**A search for a wanted volume per atom among crystals that contain beryllium**

Which of 14 crystals that contain beryllium has a volume per atom of 9.09 Å³, within 0.40 Å³? Calculations in the chgnet package with CHGNet 0.3.0 answer this, one candidate after another.

The mean atomic mass of all candidates is already available. It is listed below.

| candidate | mean atomic mass (u) |
|---|---|
| MgBe2N2 (P-3m1) | 14.1 |
| BeTe (zinc blende) | 68.3 |
| ZrBeSi (P6_3/mmc) | 42.8 |
| BeSiAs2 (I-42d) | 46.7 |
| TiVBe4 (F-43m) | 22.5 |
| Be3CdO4 (Pm) | 25.4 |
| Be12Pt (I4/mmm) | 23.3 |
| TaBe12 (I4/mmm) | 22.2 |
| Be4AlCu (F-43m) | 21.1 |
| Be5Pt (F-43m) | 40.0 |
| Be5Au (F-43m) | 40.3 |
| Be5Pd (F-43m) | 25.2 |
| MgBe2As2 (P-3m1) | 38.4 |
| BeF2 (P6_222) | 15.7 |

For crystals that contain beryllium, earlier results link mean atomic mass and volume per atom. When the mean atomic mass is higher, the volume per atom is mostly larger as well. This guides the search.

Be3CdO4 is the first candidate. It gives a volume per atom of 9.75 Å³. The value lies above the target. So the next candidate should have a lower mean atomic mass. We take Be12Pt, whose mean atomic mass is 23.3 u. The result is 8.43 Å³. This result is too low. A crystal with a higher mean atomic mass is tried next. That is Be5Pd, with a mean atomic mass of 25.2 u. It gives 9.04 Å³. The value meets the target of 9.09 Å³. The search ends with this crystal.